## Search among crystals that contain magnesium for a given band gap

This section searches 10 crystals that contain magnesium for one with a band gap of 0.94 eV to within 0.10 eV, calculating the band gap of each candidate in turn with vdW-DF-C09 in SIESTA 5.4.2. The crystal structures were relaxed beforehand with r2SCAN. The following table gives the mean atomic mass, known beforehand, for every candidate.

| candidate | mean atomic mass (u) |
|---|---|
| MgBi (NiAs type) | 117 |
| MgZn3Si2Ge2O12 (P1) | 31 |
| MgZnSe2 (P3m1) | 62 |
| MgHfAl2O6 (R32) | 35 |
| KMgBiH6 (P3m1) | 31 |
| Mg3Hf2O7 (Cmc2_1) | 45 |
| BaMg2P2 (I4/mmm) | 50 |
| MgCdO2 (Pmmn) | 42 |
| CaMgO2 (Pmmn) | 24 |
| Mg2SiGeO6 (Cc) | 25 |

Among crystals that contain magnesium, a higher mean atomic mass mostly goes with a smaller band gap, according to earlier results. The choice of the next candidate follows this trend.

The search begins with MgZn3Si2Ge2O12, for which the calculated band gap is 3.07 eV.

Too high. Moving to a higher mean atomic mass, MgZnSe2 (62 u) is calculated next and gives 1.79 eV.

This is too high, so a crystal with a higher mean atomic mass is next: MgBi, with a mean atomic mass of 117 u. It gives 0.00 eV.

The closest result was that of MgZnSe2, 1.79 eV. By the computed values and the search rule, the wanted mean atomic mass lies between 62 u and 117 u. The list of untried candidates contains none in this range, and the search ends here without a match.